The question was at which pressure the lattice parameter c of CoNiRuSi6 (I4mm) came to 17.064 Å, within 0.007 Å. This was answered by PET-OMat-S calculations in UPET 0.3.1. The runs were limited to 0, 1.5, 3, 4.5 and 6 GPa. No other settings were possible.

Started at 0 GPa. Result: 17.092 Å. Result too high. Because pressure usually shortens the lattice parameters, the search moved to 3 GPa, which returned 17.025 Å. A linear estimate placed the target at about 1.3 GPa. The run was made at 1.5 GPa instead, as the nearest possible setting, and gave 17.062 Å. This result was close enough to the target of 17.064 Å, within the tolerance, and the search was finished.